### Finding the biaxial strain in the (001) plane that gives KNbO3 (P4mm) a chosen birefringence

This page records a search for the biaxial strain in the (001) plane at which the birefringence of KNbO3 (P4mm) comes to -0.392, with a tolerance of 0.003. All runs use PBE in the unnamed plane-wave code. The set of possible runs is fixed: -2.4, -1.6, -0.8 and 0 %.

The first run, at −1.6 %, gives -0.374. This is above the target. With only one point, the direction is not yet clear, so we try −0.8 % next, which gives -0.343. The linear estimate based on the last two results is about −2.06 %, so the next run is at −2.4 %, the nearest available setting. It gives -0.392. That is within the tolerance, and the search is complete.